The biaxial strain in the (10-10) plane at which YScAl2O6 (P-3m1) has the wanted minimum direct gap

The question is which biaxial strain in the (10-10) plane gives YScAl2O6 (P-3m1) a minimum direct gap of 3.96 eV, to within 0.02 eV. I answered it with PBEsol calculations in GPAW. Runs are only available at -2.4, -1.2, 0, +1.2 and +2.4 %.

Starting at −1.2 %: 4.23 eV. Too high. With one point the direction is unclear, so a second run at +1.2 % gives 4.07 eV. Drawing a straight line through the last two results gives about +2.9 %. At +2.4 %, the closest setting, the result is 3.97 eV. This is within the tolerance, and the search is done.

The table lists every run from above in the order it was made.

```
strain (%)  minimum direct gap (eV)
−1.2                           4.23
1.2                            4.07
2.4                            3.97
```